Among 10 crystals that contain bismuth, the aim is to find one with an elastic constant C44 of 54.37 GPa, within 1.00 GPa. The elastic constant C44 is calculated with MACE-MPA-0 in MACE 0.3.16, one candidate at a time.

The volume per atom of every candidate is known from earlier calculations. The following table collects these values.

| candidate | volume per atom (Å³) |
|---|---|
| AuPdSnBi (P3m1) | 23.482 |
| NaPtRhBi (F-43m) | 18.418 |
| PdPtBiSb (P3m1) | 22.391 |
| ScInBi2O6 (R3) | 14.608 |
| GdNiBi (half-Heusler) | 23.280 |
| Al2In3BiAs4 (R3m) | 28.617 |
| TaPb2BiO6 (R-3) | 15.619 |
| LaLuBiAs (R3m) | 29.583 |
| AlFe2BiO6 (R3) | 11.493 |
| ScAl2BiO6 (P4/mmm) | 10.368 |

For crystals that contain bismuth, the elastic constant C44 has mostly decreased as the volume per atom increased in earlier results. The choice of the next candidate follows this pattern.

The first candidate is Al2In3BiAs4. Its elastic constant C44 comes out as 14.34 GPa. The result is below the target. Moving to a smaller volume per atom leads to NaPtRhBi, whose volume per atom is 18.418 Å³. The calculation gives 50.55 GPa. Fitting a straight line through the last two results points to a volume per atom of about 17.342 Å³. TaPb2BiO6 is the closest candidate left, at 15.619 Å³, and gives 41.52 GPa. For TaPb2BiO6, the value moved the wrong way. The volume per atom alone does not determine the result. Further candidates are examined. Since the result is too low, a candidate with a smaller volume per atom is chosen. AlFe2BiO6 has a volume per atom of 11.493 Å³ and gives 54.91 GPa. This is the crystal that was looked for. No further candidate needs to be examined.